Which of these 12 crystals of two elements has a density of 5.5 g/cm³, give or take 0.3 g/cm³? One candidate at a time, RPBE calculations in SIESTA answer that.

The mean atomic mass is already known for every candidate, as listed below.

```
candidate     structure  mean atomic mass (u)
ZnO            P4_2/mnm                 40.69
NbP              I4_1md                 61.94
NbN           rock salt                 53.46
NbAl5            P6_322                 37.97
InN           rock salt                 64.41
Si3Sn               R3m                 50.74
Mg2Si      antifluorite                 25.56
NbMo7              C2/m                 95.57
Al2Ni            I4/mmm                 37.55
NbO2           I4_1/amd                 41.63
WP              WC type                107.41
SrCd          CsCl type                100.02
```

To pick the next candidate, it helps that earlier results for crystals of two elements show the density mostly rising with the mean atomic mass: a higher mean atomic mass tends to mean a higher density.

Starting with InN, the result is 7.9 g/cm³. That is too high, so a crystal with a lower mean atomic mass comes next: NbO2, whose mean atomic mass is 41.63 u. It gives 5.6 g/cm³. So NbO2 does it, giving 5.6 g/cm³, after two runs.